**Search over the biaxial strain in the (001) plane for a target strain normal to the plane of Si3Ge (Pmn2_1)**

For Si3Ge (Pmn2_1), the biaxial strain in the (001) plane giving a strain normal to the plane of −0.62 % (within 0.10 %) is determined by a series of PBEsol runs in GPAW. Calculations are available for -1.5, -0.75, +0.75 and +1.5 % only.

The first calculation, at +1.5 %, results in −1.20 %. It is known that a crystal that is stretched in a plane usually gets thinner across it. As the current value is too low, −0.75 % is run next and gives 0.59 %. The target is estimated at about +0.77 % by a straight line through the last two points. A run at +0.75 %, the nearest available setting, gives −0.60 %. With this, the tolerance is satisfied. In total, three runs were made.